# Which biaxial strain in the (010) plane gives TiW (Cmmm) the density of states near the Fermi level I wanted

To find the biaxial strain in the (010) plane that brings the density of states near the Fermi level of TiW (Cmmm) to 1.49 states/eV per atom (within 0.01 states/eV per atom), I ran a series of PBE calculations in VASP. For this I'm restricted to runs at 0, +1, +2 and +3 %.

At 0 % the first calculation gives 1.41 states/eV per atom. A run at one limit of the range gave a value that is too low. The search can only move inward from there. Next comes +2 %, with a result of 1.49 states/eV per atom. That is within the tolerance, so I stopped there.